# Adjusting biaxial strain in the (001) plane to set the density of YClO (P4/nmm)

Calculations with PBEsol in VASP were used to find the biaxial strain in the (001) plane at which the density of YClO (P4/nmm) came to 4.70 g/cm³, to within 0.01 g/cm³. Runs were available for -1.5, 0, +1.5 and +3 %, and only for these.

The first run, at 0 %, gave 4.75 g/cm³. It is known that stretching a crystal usually lowers its density. With the value too high, +1.5 % was chosen next and gave 4.70 g/cm³. This lay close enough to 4.70 g/cm³, and the search was ended after two runs.